We are looking among 11 crystals that contain niobium for one with a density of 11.894 g/cm³, give or take 0.300 g/cm³. Candidates are calculated one by one with PET-OMAD-S in UPET. For reference, the known values of mean atomic mass are:

| candidate | mean atomic mass (u) |
|---|---|
| Nb2SiN3 (P-3m1) | 42.7 |
| HfTaNbC3 (I4mm) | 81.4 |
| NbVBC (R3m) | 41.7 |
| ZrHfNbN3 (Imm2) | 67.4 |
| TaNbAl6 (Amm2) | 54.5 |
| ScTaNb2Re2 (Imm2) | 130.7 |
| TaNbW2 (P2/m) | 160.4 |
| ZrHf2NbO8 (P-4m2) | 55.8 |
| Li3NbTeS3 (R3m) | 42.2 |
| TaNbC2 (P-4m2) | 74.5 |
| NbPtSi2 (Pmmm) | 86.0 |

The choice is guided by earlier results for crystals that contain niobium, where a higher mean atomic mass usually came with a higher density.

1. Starting with ZrHfNbN3, we get a density of 9.973 g/cm³.
2. Since the value is too low, we try HfTaNbC3, which has a higher mean atomic mass of 81.4 u. Result: 11.911 g/cm³.

This crystal fits the requirement, which wraps up the search after two runs.